# Search for a target elastic constant C44 among crystals that contain strontium

Which of 11 crystals that contain strontium has an elastic constant C44 of 22.9 GPa, within 3.0 GPa? To answer this, the elastic constant C44 is computed for each candidate in turn, with PBE in VASP.

The table below lists the volume per atom of each candidate as obtained in earlier calculations.

| candidate | structure | volume per atom (Å³) |
|---|---|---|
| SrSe | rock salt | 31.27 |
| Sr3Se2S | P-6m2 | 30.27 |
| SrGa2P2 | P6_3/mmc | 22.90 |
| SrTi2SnO6 | Fm-3m | 12.27 |
| SrTiN2 | P4/nmm | 14.74 |
| Sr2MgMoO6 | Fm-3m | 12.67 |
| BaSrF4 | R-3m | 18.73 |
| Sr2TlAsI2 | P-6m2 | 39.04 |
| SrLi2MgP2O8 | P-3 | 11.00 |
| SrLi3AlTe4 | P-43m | 31.88 |
| Sr2HfSnO6 | P4/m | 13.86 |

Previous results for crystals that contain strontium show volume per atom and elastic constant C44 varying in opposite directions in most cases, those with a larger volume per atom having a lower elastic constant C44. This was used to direct the search.

The first calculation, for Sr2TlAsI2, yields an elastic constant C44 of 11.9 GPa.

The result lies below the target, so SrSe, whose volume per atom is smaller at 31.27 Å³, is calculated next. It yields 21.2 GPa.

This crystal is therefore the one sought.